Among 12 films with (010) faces that contain selenium, we looked for an ionisation energy of 4.387 eV, within 0.060 eV. The ionisation energy was computed with PBE in GPAW 26.7.0 for one candidate at a time. The crystal structures had been relaxed beforehand with PBEsol. Earlier calculations give the band gap of every candidate. These values are listed below.

| candidate | crystal structure | film | band gap (eV) |
|---|---|---|---|
| OsSbSe(010) | P2_1/c | 12.6 Å | 0.21 |
| Hg2TeSe(010) | Pmc2_1 | 7.7 Å | 0.51 |
| Sc2Ge2Te3Se2(010) | Cm | 5.7 Å | 1.16 |
| Bi3SbTe3Se3(010) | Cm | 8.5 Å | 0.74 |
| MgCd3Se2S2(010) | Cm | 8.4 Å | 1.92 |
| ZnCd2SeS2(010) | Imm2 | 6.1 Å | 1.70 |
| Zn5SeS4(010) | Cm | 5.7 Å | 2.34 |
| BiSbSe3(010) | Cc | 14.9 Å | 0.65 |
| Ge3Sn2Te3Se2(010) | Cm | 6.3 Å | 0.31 |
| Bi3SbTe4Se2(010) | Cm | 8.6 Å | 0.41 |
| Pb3TeSe2(010) | P2_1/m | 8.8 Å | 0.93 |
| Sb4Te5Se(010) | C2/m | 4.2 Å | 1.17 |

For films with (010) faces that contain selenium, earlier results show that the ionisation energy is mostly higher where the band gap is larger. The search made use of this.

ZnCd2SeS2(010) was calculated first. It gives 5.522 eV. The result exceeds the target. Ge3Sn2Te3Se2(010), with its smaller band gap of 0.31 eV, gives 4.374 eV. Its value matches 4.387 eV within the tolerance, so this crystal is the one we looked for.